This section determines the biaxial strain in the (0001) plane at which the density of CsRbCl2 (P-3m1) reaches 3.140 g/cm³, within 0.008 g/cm³. The question is answered by calculations with vdW-DF-cx in SIESTA. Only the settings 0, +1, +2 and +3 % are accessible to calculation.

The search begins at 0 %, where the result is 3.155 g/cm³. The result so far is too high. The relation that stretching a crystal usually lowers its density determines the side on which the search continues, and the calculation at +2 % yields 3.077 g/cm³.

The results at 0 % and +2 % fall on either side of the target, so the search continues at +1 %, which lies between them. The value obtained is 3.116 g/cm³. The settings 0 % and +1 % are adjacent among those available, and the target of 3.140 g/cm³ lies between their results, yet neither result falls within the tolerance. The closer of the two is 0 %, with 3.155 g/cm³. Linear interpolation between the two results places the target at about +0.4 %.

All of the runs are collected below, in the sequence in which they were made.

```
strain (%)  density (g/cm³)
0                     3.155
2                     3.077
1                     3.116
```